At which share of K replaced by Rb does the mean nearest-neighbour distance of KCl (rock salt) come to 3.270 Å, within 0.007 Å? Calculations with PET-OMAD-S in UPET answer this. At present, the runs are limited to 0, 25, 50, 75 and 100 %.

Starting at 0 % gives a value of 3.121 Å. Starting from an end of the range produced a value that was too low, so all remaining candidates lie on one side. Next in line is 25 %, with a result of 3.165 Å. Following a straight line through the last two points, the target should be reached near 85 %. At 75 %, the closest available setting, the result is 3.240 Å. A straight line through the last two runs reaches the target at about 95 %. The nearest available setting is 100 %, which gives 3.271 Å. That result is close enough to 3.270 Å, and the search stops after four runs.

The table below lists every run described above, in the order in which they were made.

```
share replaced (%)  mean nearest-neighbour distance (Å)
0                                                 3.121
25                                                3.165
75                                                3.240
100                                               3.271
```